Using CP2K with PBE, we go through 9 crystals that contain indium, one at a time, to find an elastic constant C44 of 27.90 GPa within 2.00 GPa.

Earlier calculations give the mean nearest-neighbour distance of each candidate, listed below.

```
candidate          mean nearest-neighbour distance (Å)
Li2InPb (P4/mmm)                                  3.05
InAg3O2 (R-3m)                                    2.15
InAlN2 (P3m1)                                     1.97
Al2InP3 (P3m1)                                    2.41
Al2InAs3 (P3m1)                                   2.51
Al2InBi3 (P3m1)                                   2.81
Al2InSb3 (P3m1)                                   2.72
SrIn2Si2 (I4/mmm)                                 2.80
GaInN2 (P3m1)                                     2.04
```

In earlier results for crystals that contain indium, mean nearest-neighbour distance and elastic constant C44 mostly move in opposite directions: a larger mean nearest-neighbour distance tends to mean a lower elastic constant C44.

We start with Al2InP3, whose elastic constant C44 comes out as 35.94 GPa. Since the result is above the target, we pick a crystal with a larger mean nearest-neighbour distance, namely Al2InAs3 (2.51 Å). It gives 30.14 GPa. With the result above the target, the next choice is Al2InSb3, which has a larger mean nearest-neighbour distance of 2.72 Å. Its result is 22.81 GPa. After three runs, the search ends without a match. Judging by the results so far and the rule that guided the search, the crystal we want should have a mean nearest-neighbour distance between 2.51 Å and 2.72 Å, but none of the untried candidates falls in that range. The closest result came from Al2InAs3, at 30.14 GPa.